We want to find the biaxial strain in the (001) plane at which Pd4SiGe (C2/m) has a mean nearest-neighbour distance of 2.418 Å, within 0.001 Å. To find it, we use calculations with PBEsol, carried out in VASP 6.6.1. Calculations are available only at the following settings: -3.6, -2.4, -1.2 and 0 %.

Our starting point is -1.2 %, which gives 2.444 Å. The value so far is too high. Since stretching a crystal usually moves its atoms apart, the next setting should lie on the side this indicates, so we try -2.4 %. It gives 2.434 Å. From a straight line through the two most recent results, the target lies at about -4.3 %. So the next run is at -3.6 %, the nearest available setting. It gives 2.418 Å. So the answer is -3.6 %, where the value is 2.418 Å. The search needed three runs.